Which of 12 crystals that contain magnesium has a shear modulus of 20.66 GPa, within 2.00 GPa? We calculate the shear modulus one candidate at a time with MACE-MPA-0 in MACE. Known values of the mean nearest-neighbour distance, taken from earlier calculations, are given for all candidates in the table.

```
candidate          mean nearest-neighbour distance (Å)
Mg3AlGaO6 (R3m)                                 1.9620
MgScAu6 (P-6m2)                                 2.9335
Mg3CdO4 (C2/m)                                  2.1310
MgGeAsP (P-4)                                   2.4435
MgIn2GeO6 (P-6m2)                               1.9892
LiMgH2 (P4/mmm)                                 2.0292
MgInAgSe3 (Cm)                                  2.6008
Mg2Hg2TeSe3 (Pm)                                2.6766
MgHgTe2 (P3m1)                                  2.8389
Mg2Ga3InO8 (R-3m)                               2.0228
Mg3Cu8Pd (P-4m2)                                2.5811
LaMg2Mn (P4/mmm)                                2.9764
```

Among crystals that contain magnesium, a larger mean nearest-neighbour distance has mostly gone with a lower shear modulus in earlier results, and the search uses this as a guide.

Starting from Mg3Cu8Pd, the calculated shear modulus is 44.30 GPa.

Above target, so we choose a larger mean nearest-neighbour distance. LaMg2Mn (2.9764 Å) gives 22.11 GPa.

Here the search ends, since this is the crystal that was looked for.